The biaxial strain in the (001) plane is varied for LiCu4BiO4 (C2). The aim is a volume per atom of 13.13 Å³, with a tolerance of 0.01 Å³. VASP 6.6.1 computes each run with PBEsol. Only the following settings can be computed: -1.5, -1, -0.5 and 0 %.

First run: at 0 %, the value is 13.21 Å³. The value so far is too high. We know that stretching a crystal usually gives it more volume. The next setting is therefore −1 %. It gives 13.06 Å³. A straight line through the last two runs reaches the target at about −0.53 %. The nearest available setting is −0.5 %. It gives 13.13 Å³. This matches the target of 13.13 Å³ within the tolerance. The search ends after three runs.